Strain along [100] under uniaxial stress as a handle on the volume per atom of Sr2CoCuO6 (P4/mmm)

The question here is which strain along [100] under uniaxial stress brings the volume per atom of Sr2CoCuO6 (P4/mmm) to 11.768 Å³, with a tolerance of 0.004 Å³. The runs were done with SevenNet-0 in SevenNet. Only the settings -1, 0, +1 and +2 % are available for runs.

At 0 %, the first result is 11.711 Å³. The current result is too low. We know that stretching a crystal usually gives it more volume, so we move to +1 %, and the value there is 11.739 Å³. From the last two runs, a linear estimate places the target at about +2.0 %. At +2 %, the nearest available setting, we obtain 11.768 Å³. This meets the target of 11.768 Å³ within the tolerance, so no further runs are needed. In total the search took three runs.